Finding a crystal with a chosen ionisation energy among films with (11-20) faces

This entry searches 12 films with (11-20) faces for an ionisation energy of 6.004 eV. A deviation of 0.040 eV is accepted. Each candidate is calculated in turn with HSE06 in the unnamed plane-wave code. Before these calculations, all structures were relaxed with r2SCAN.

Each candidate has a band gap from earlier calculations. These values are collected in the table.

| candidate | crystal structure | film | band gap (eV) |
|---|---|---|---|
| MgZn2Cd2Te5(11-20) | R3m | 4.5 Å | 3.08 |
| AlGa2In2Sb5(11-20) | R3m | 6.8 Å | 0.64 |
| CuSiAsS(11-20) | R3m | 9.4 Å | 0.99 |
| Hg3TeS2(11-20) | P3m1 | 4.4 Å | 2.02 |
| HgGeS(11-20) | P3m1 | 7.1 Å | 1.53 |
| Si6GeC(11-20) | R3m | 3.7 Å | 1.07 |
| ScInCu2O4(11-20) | P-3m1 | 6.5 Å | 1.83 |
| KYS2(11-20) | R-3m | 10.1 Å | 3.04 |
| Si2GeSn(11-20) | R3m | 6.2 Å, H-capped | 2.11 |
| Zr2TaSiC4(11-20) | P3m1 | 6.8 Å | 0.44 |
| GaInAs2(11-20) | R3m | 8.3 Å | 1.69 |
| Si5C3(11-20) | P3m1 | 6.3 Å | 0.18 |

The choice of candidate follows a rule for films with (11-20) faces. In earlier results, a larger band gap mostly came with a higher ionisation energy. The first candidate is AlGa2In2Sb5(11-20). Its ionisation energy comes out as 5.014 eV. This is below the target. The next candidate should have a larger band gap. The choice is Si2GeSn(11-20) (2.11 eV), which gives 5.094 eV. The target is higher. Hence MgZn2Cd2Te5(11-20) is tried, whose band gap is larger at 3.08 eV. Its value is 6.012 eV. This result meets the target of 6.004 eV. The search ends with this crystal.